Target: an ionisation energy of 6.228 eV, within 0.200 eV. Candidates: 10 films with (110) faces. Method: HSE06@PBE in GPAW, one candidate per run. The crystal structures were relaxed beforehand with PBE.

Earlier calculations give the band gap of each candidate:

| candidate | crystal structure | film | band gap (eV) |
|---|---|---|---|
| SnSiO4(110) | I4_1/amd | 4.6 Å | 3.23 |
| CsRbGeF6(110) | F-43m | 6.4 Å | 8.24 |
| CsAu(110) | CsCl type | 9.3 Å | 1.74 |
| CsRbPtCl6(110) | F-43m | 11.0 Å | 3.32 |
| MgSe(110) | rock salt | 9.7 Å | 1.65 |
| BP(110) | zinc blende | 8.0 Å | 1.42 |
| GaInN2(110) | I-42d | 3.4 Å | 2.34 |
| LiI(110) | rock salt | 12.8 Å | 4.66 |
| CaMgGe(110) | half-Heusler | 14.4 Å | 1.12 |
| Na2S(110) | antifluorite | 9.3 Å | 3.19 |

Among films with (110) faces, earlier results link a larger band gap to a higher ionisation energy in most cases. The search uses this.

The first candidate is LiI(110), with an ionisation energy of 6.563 eV. Above the target. Next is CsRbPtCl6(110), whose band gap is smaller at 3.32 eV, giving 7.896 eV. For CsRbPtCl6(110), the result moved away from the target. The band gap is only a rough guide, and another candidate comes next. Since the result lies above the target, MgSe(110) comes next, with a smaller band gap of 1.65 eV. Its value is 5.423 eV. A straight line through the last two results puts the target at a band gap of about 2.19 eV. Of the remaining candidates, GaInN2(110) comes nearest, at 2.34 eV, and gives 6.349 eV. This is the crystal the search was looking for.